# Tuning the density of VAg3O4 (C2/c) by biaxial strain in the (001) plane

Target: a density of 6.27 g/cm³ for VAg3O4 (C2/c), with a tolerance of 0.01 g/cm³. The setting to vary is the biaxial strain in the (001) plane, and the calculations use PBEsol in CP2K 2026.2. We can only run the calculations at 0, +1, +2 and +3 %.

At +1 %, the first result is 6.40 g/cm³.

Our value is too high, and stretching a crystal usually lowers its density. The search therefore moves to +3 %, where we get 6.27 g/cm³.

This is within the tolerance, so the search ends here.